The question here is what biaxial strain in the (0001) plane brings the strain normal to the plane of ZrTiN2 (P-6m2) to -0.5 %, within 0.1 %. Runs with PBEsol in VASP are used to find it. Within this data set, results can only be looked up at -1.5, -0.75, +0.75 and +1.5 %.

The first run, at -1.5 %, gives 0.8 %. So far the value is too high. It is known that a crystal that is stretched in a plane usually gets thinner across it. This points to +0.75 % as the next setting, and the run there gives -0.3 %. Following a straight line through the two most recent runs, the target would be met at roughly +1.16 %. At +1.5 %, the nearest setting, the result is -0.6 %. This is within the tolerance, and the search ends after three runs.